I search for the biaxial strain in the (0001) plane that gives VSnS4 (P3m1) a density of 4.107 g/cm³ (tolerance 0.006 g/cm³), calculating with PET-OMat-S+D3(BJ) in UPET. I can only run the calculations at -1, -0.5, 0, +0.5 and +1 %.

I start at 0 %, which gives 4.133 g/cm³. The last result is too high, and stretching a crystal usually lowers its density. I therefore chose +1 % as the next setting. Result: 4.076 g/cm³.

Drawing a straight line through the last two results, I expect the target near +0.46 %. I run the closest setting, +0.5 %, and get 4.105 g/cm³. That is inside the tolerance, and I need no further runs.